The target is a minimum optical phonon frequency of 33 cm⁻¹, within 4 cm⁻¹. There are 12 crystals of space group P3m1 to choose from. Candidates are calculated one by one, using PET-MAD-S 1.6 in UPET. For each candidate, the volume per atom has already been calculated. The values are collected below.

| candidate | volume per atom (Å³) |
|---|---|
| MgZn2Cd3S6 | 22.928 |
| ZrNbCN | 11.694 |
| TaWMoP3 | 14.879 |
| Zn3Cd3Te4Se2 | 29.680 |
| Si7Ge2Sn7 | 26.617 |
| CsHfTlF6 | 18.382 |
| Ca2BiCl | 34.967 |
| In2SbP | 30.121 |
| CuAgIrRu | 14.242 |
| Ta2NbSiC4 | 13.181 |
| TaWSi | 16.377 |
| SiSn2C5 | 12.255 |

Earlier results for crystals of space group P3m1 show a trend. Those with a larger volume per atom mostly have a lower minimum optical phonon frequency. This guides the choice. Start with CuAgIrRu. The calculation gives 58 cm⁻¹. This lies above the target. A larger volume per atom should help. TaWSi is taken next, with a volume per atom of 16.377 Å³. The result is 80 cm⁻¹. Against the rule of thumb, TaWSi moved the result away from the target. The volume per atom is not the only factor. The search continues. Since the value is too high, a crystal with a larger volume per atom is chosen next. This is Si7Ge2Sn7, with 26.617 Å³, and it gives 20 cm⁻¹. Draw a straight line through the last two results. It reaches the target near a volume per atom of 24.398 Å³. The closest remaining candidate is MgZn2Cd3S6, with 22.928 Å³. Its result is 28 cm⁻¹. The last two results define a straight line. That line meets the target at a volume per atom near 20.622 Å³. So CsHfTlF6 is next, at 18.382 Å³. It yields 36 cm⁻¹. This is the crystal we were looking for.